## A target density among crystals of space group P-6m2 that contain nitrogen

Which of 14 crystals of space group P-6m2 that contain nitrogen has a density of 7.977 g/cm³, within 0.300 g/cm³? Calculations with PBEsol in Quantum ESPRESSO 7.5, one candidate at a time, can find out.

The mean atomic mass of every candidate is already known and is listed below.

| candidate | mean atomic mass (u) |
|---|---|
| TiTa2CN2 | 74.97 |
| K10BrN3 | 36.64 |
| TiTaCN | 63.71 |
| TaNb2CN2 | 67.80 |
| HfNb2WN4 | 75.52 |
| ZrWN2 | 75.77 |
| ZrNb2MoN4 | 53.63 |
| HfTa2N3 | 97.07 |
| LiTaNCl | 59.34 |
| Sc2AgSiN4 | 35.24 |
| FeCN2 | 23.97 |
| TiMoN2 | 42.96 |
| Ta2CrCN2 | 75.65 |
| VCrMo2N4 | 43.86 |

Previous results offer a hint for crystals of space group P-6m2 that contain nitrogen: where the mean atomic mass is higher, the density is mostly higher too. The search starts with HfNb2WN4, which gives 11.922 g/cm³. Since the value is above the target, ZrNb2MoN4 follows, its mean atomic mass of 53.63 u being lower. It returns 8.440 g/cm³. Joining the last two results with a straight line points to a mean atomic mass of roughly 50.72 u. That makes VCrMo2N4, with 43.86 u, the next choice. It returns 8.166 g/cm³. This is the crystal the search was looking for, found after three runs.